## Locating a wanted surface energy among films with (11-20) faces

Calculations with MACE-MPA-0+D3(BJ) in MACE are used to search 11 films with (11-20) faces for one whose surface energy comes to 1.582 J/m², allowing a deviation of 0.050 J/m², with one candidate calculated at a time. For each of the candidates, the mean nearest-neighbour distance is known from previous calculations, as summarised in the table that follows.

\begin{tabular}{lrrr}
\hline
candidate & crystal structure & film & mean nearest-neighbour distance (Å) \\
\hline
LaAgO2(11-20) & P6\_3/mmc & 3.8 Å & 2.10 \\
ZnHg2SeS2(11-20) & P3m1 & 6.2 Å & 2.45 \\
MgTiO3(11-20) & R3c & 5.1 Å & 1.87 \\
Zn3Cd2Se2S3(11-20) & R3m & 4.0 Å & 2.34 \\
BeSnAs2(11-20) & R3m & 8.0 Å & 2.35 \\
Gd2SeO2(11-20) & P-3m1 & 7.7 Å & 2.35 \\
MgAlInO4(11-20) & R3m & 4.9 Å & 1.91 \\
Cd2PCl(11-20) & P3m1 & 4.3 Å & 2.51 \\
In5Sb2AsP2(11-20) & R3m & 8.7 Å & 2.62 \\
Al2CO(11-20) & P-6m2 & 6.9 Å & 1.93 \\
Mg2ZnCdO4(11-20) & R3m & 6.2 Å & 2.00 \\
\hline
\end{tabular}

Previous results for films with (11-20) faces suggest an opposing trend: where the mean nearest-neighbour distance is larger, the surface energy is mostly lower, and the search draws on this.

The first candidate is In5Sb2AsP2(11-20), and its surface energy is calculated to be 0.576 J/m².

Since this is too low, a crystal with a smaller mean nearest-neighbour distance is taken next: LaAgO2(11-20), with a mean nearest-neighbour distance of 2.10 Å, which gives 0.855 J/m².

With the value too low, the next choice is MgTiO3(11-20), which has a smaller mean nearest-neighbour distance of 1.87 Å and gives 1.566 J/m².

This crystal is therefore the one that was sought, and the search ends here.